Among 9 crystals of space group Cc that contain arsenic, a crystal with a lattice parameter c of 7.034 Å, within 0.040 Å, was sought. Candidates were calculated one after another with PBE in GPAW. The candidates and their known values of mean atomic mass were as follows.

| candidate | mean atomic mass (u) |
|---|---|
| GaIn2As3 | 87 |
| Ga3AsP2 | 58 |
| Nb4AsP3 | 67 |
| ZnSnAsP | 72 |
| Al3AsP2 | 36 |
| AgHgAsS3 | 80 |
| AlGa2As3 | 65 |
| NaHgAsS3 | 66 |
| GaCuAsCl | 61 |

Earlier results for crystals of space group Cc that contain arsenic had shown that those with a higher mean atomic mass mostly had a larger lattice parameter c. This guided the choice of candidates. Ga3AsP2 was calculated first and gave 6.877 Å. This was too low, so a crystal with a higher mean atomic mass came next: GaCuAsCl, with 61 u. It gave 7.041 Å. This crystal was the one sought, and no further candidates were examined.